This search goes through 15 crystals of space group I-4m2 looking for a band gap of 0.539 eV, within 0.070 eV. We run PBE in GPAW 26.7.0 on one candidate at a time. For the geometry, we relied on structures relaxed earlier with r2SCAN. The mean atomic mass is already known for every candidate and is listed below.

```
candidate   mean atomic mass (u)
Al3Sb2As                      67
Lu2VAsS8                      61
Ge5Sn                         80
AlB2PN2                       18
Ge5Pb                         95
WMoN                          98
ZrHfSiSnO8                    45
AlGa2PN2                      38
AlGa2SbAs2                    73
AlGaSbP                       62
GeSb2Se4                      90
TaMoN                         97
AlSb                          74
NbAlO4                        31
RbCuAgBr4                     82
```

Among crystals of space group I-4m2, a higher mean atomic mass has mostly gone with a smaller band gap in earlier results, so that is our guide here.

Starting with Al3Sb2As, we get a band gap of 0.942 eV. That is too high, so we moved to a crystal with a higher mean atomic mass: Ge5Sn, at 80 u. It gives 0.000 eV. Going by a linear estimate from the last two results, the target lies at a mean atomic mass of about 73 u. The best match left is AlGa2SbAs2 at 73 u, giving 0.357 eV. After three runs, we have not found the crystal we were looking for. The results and the search rule point to a mean atomic mass between 67 u and 73 u, aiming at 0.539 eV, yet no candidate left to try has a value there. Of everything computed, AlGa2SbAs2 came closest with 0.357 eV.